Which of 13 crystals of space group I4mm has a formation energy of −3.1416 eV/atom, within 0.1000 eV/atom? The formation energy is calculated for one candidate at a time with PBEsol in SIESTA 5.4.2.

Known values of mean atomic mass for the candidates:

| candidate | mean atomic mass (u) |
|---|---|
| LuYMgO4 | 50.3 |
| In6BAs2P5 | 71.7 |
| HfWO5 | 63.2 |
| YScInN3 | 48.5 |
| SrAgGe3 | 82.7 |
| WSiGe | 94.9 |
| LaAlPbO4 | 62.4 |
| W3MoSi7Ge | 76.4 |
| SrLaAlO4 | 45.4 |
| LuScNiO4 | 48.9 |
| BaNi2AsP | 72.1 |
| Ca3NbAlO7 | 29.3 |
| AlRhRu | 77.0 |

Among crystals of space group I4mm, those with a higher mean atomic mass mostly have a higher formation energy. The search uses this as a guide.

The first candidate is HfWO5. Its formation energy comes out at −2.6513 eV/atom. This is too high. A crystal with a lower mean atomic mass is next: LaAlPbO4, with 62.4 u. It gives −2.7376 eV/atom. The result is above the target. The next candidate should have a lower mean atomic mass. LuYMgO4, at 50.3 u, gives −3.1991 eV/atom. The crystal meets the target. No further candidates are needed.